Volume per atom of In4Ag5Sn (Cm) as a function of biaxial strain in the (010) plane

At which biaxial strain in the (010) plane does the volume per atom of In4Ag5Sn (Cm) reach 21.689 Å³, within 0.040 Å³? PET-MAD-S 1.6 calculations in UPET are used to find out. Only -2, -1, 0, +1 and +2 % can be used as settings for the runs.

At −2 %, the first calculation yields 21.166 Å³. Because stretching a crystal usually gives it more volume, a value that is too low points to −1 % as the next setting. That run gives 21.280 Å³. A straight line through the last two runs reaches the target at about +2.6 %. The nearest available setting is +2 %, which gives 21.772 Å³. The results at −1 % and +2 % bracket the target. A run at +1 %, in between, yields 21.587 Å³. No setting meets the target. Adjacent settings +1 % and +2 % give results on either side of 21.689 Å³, neither within the tolerance. With 21.772 Å³, +2 % is the closer of the two. A linear estimate between them places the target at about +1.6 %.